To see at which strain along [100] under uniaxial stress Si4GeSn (Cm) attains a minimum direct gap of 0.44 eV, within 0.01 eV, we run a sequence of calculations with LAK in VASP 6.6.1. The structures used here were not relaxed with the same method. They had been relaxed earlier with r2SCAN. The calculations are limited to a fixed set of settings, namely 0, +0.8, +1.6 and +2.4 %, and no values in between are available.

The first run, at 0 %, gives 0.37 eV.

The first run used a setting at one end of the available range, and its value came out too low. Only settings on one side remain, so the next run uses +1.6 %. It gives 0.44 eV. The result is close enough to the target of 0.44 eV, and no further runs are needed.